On the biaxial strain in the (0001) plane required for a given density in NaInO2 (R-3m)

The question addressed here is what biaxial strain in the (0001) plane gives NaInO2 (R-3m) a density of 5.50 g/cm³, allowing a deviation of 0.01 g/cm³. It is answered by calculations with PBEsol in Quantum ESPRESSO. The setting may take the values 0, +1.2, +2.4 and +3.6 % and no others.

At +3.6 %, the initial calculation yields 5.41 g/cm³.

So far the value is too low. It is known that stretching a crystal usually lowers its density. The search therefore continues with +2.4 %, and the result is 5.50 g/cm³.

This value meets the target within the tolerance, and the search is therefore complete.